At which share of Pd replaced by Ir does the volume per atom of Pd (fcc) reach 15.31 Å³, within 0.04 Å³? I answered this with PBE calculations in VASP 6.6.1. Runs are possible at 0, 25, 50, 75 and 100 % and at no other settings.

At 75 % the result is 14.67 Å³. The result is too low. I made a second run at 25 % to find the direction, and it gives 14.99 Å³. That step went the right way but not far enough, so I went further, to 0 %. It gives 15.29 Å³. The target of 15.31 Å³ is met within the tolerance, and the search stops.